Our task is to find, among 14 crystals that contain hafnium, a crystal with a formation energy of -1.79 eV/atom, within 0.10 eV/atom. Each candidate gets its own MACE-MPA-0 calculation in MACE 0.3.16.

From earlier calculations we already have the mean nearest-neighbour distance of each candidate, and we put them in a table.

\begin{tabular}{lrr}
\hline
candidate & structure & mean nearest-neighbour distance (Å) \\
\hline
Hf3Mo3CN5 & P3m1 & 2.21 \\
Hf2TiNbO8 & Cmm2 & 2.02 \\
CaHfAl2O6 & I-42m & 1.96 \\
Li2HfO3 & C2/m & 2.12 \\
ZrHfTi4N6 & Pm & 2.15 \\
Hf2GeN4 & Pm & 1.96 \\
Hf5Ti3N8 & C2/m & 2.21 \\
HfGeO4 & P-6m2 & 1.79 \\
ZrHfSi2O8 & Pmmm & 1.90 \\
Zr2HfGeO8 & Pmm2 & 2.02 \\
ZrHfTiSiO8 & I-4m2 & 1.80 \\
HfTiSi2 & P2\_1/m & 2.52 \\
HfTi2NbO8 & P422 & 1.94 \\
MgHfFe2Pt2 & Imm2 & 2.60 \\
\hline
\end{tabular}

We lean on a trend from earlier results. In crystals that contain hafnium, the ones with a larger mean nearest-neighbour distance mostly show a higher formation energy, and that tells us where to look.

We begin with Zr2HfGeO8 and get -2.98 eV/atom.

That lands too low. We choose Hf3Mo3CN5, which has a larger mean nearest-neighbour distance of 2.21 Å, and get -0.93 eV/atom.

The linear estimate from our last two results points to a mean nearest-neighbour distance of about 2.13 Å. We take Li2HfO3, nearest at 2.12 Å, and get -2.93 eV/atom.

If we draw a straight line through the last two points, the target sits near a mean nearest-neighbour distance of 2.17 Å. The closest remaining candidate is ZrHfTi4N6, at 2.15 Å, and it gives -1.74 eV/atom.

So this is the crystal we are looking for, and we stop after four runs.